# Finding the biaxial strain in the (0001) plane that gives LiAlO2 (R-3m) a chosen maximum zone-centre phonon frequency without LO shift

For LiAlO2 (R-3m), the task is to find the biaxial strain in the (0001) plane at which the maximum zone-centre phonon frequency without LO shift equals 725.20 cm⁻¹ to within 2.00 cm⁻¹. The runs below are PBE calculations done in SIESTA 5.4.2. You may choose only among -1, 0, +1 and +2 %, since no other settings can be run.

A first calculation at 0 % yields 714.03 cm⁻¹. The result lies too low. One point alone does not show the trend, so we add a run at +1 %, which yields 702.67 cm⁻¹. The last two runs define a straight line, which crosses the target at about -1.0 %. At -1 %, the nearest available setting, the result is 725.02 cm⁻¹. With this result close enough to 725.20 cm⁻¹, the search ends after three runs.

All runs described so far are summarised below, in the order in which they were performed.

```
strain (%)  max. phonon at Γ, no LO shift (cm⁻¹)
0                                         714.03
1                                         702.67
-1                                        725.02
```